# Finding the biaxial strain in the (001) plane that gives SrVBi2 (I4/mmm) the wanted density

The aim here is to find the biaxial strain in the (001) plane at which SrVBi2 (I4/mmm) has a density of 7.813 g/cm³, to within 0.007 g/cm³, using SevenNet-0 in SevenNet. Runs are only possible at the following settings: -1.5, -1, -0.5 and 0 %.

The search begins at -1 %, with a result of 7.798 g/cm³.

So far the value is too low. Since stretching a crystal usually lowers its density, the next run moves to the side that this points to, with -1.5 %, and gives 7.833 g/cm³. The search ends without a setting that meets the tolerance. The target of 7.813 g/cm³ lies between the results for -1.5 % and -1 %, two neighbouring settings, but neither is close enough. The nearer of the two is -1 %, with 7.798 g/cm³, and a straight line between the two results reaches the target at about -1.21 %.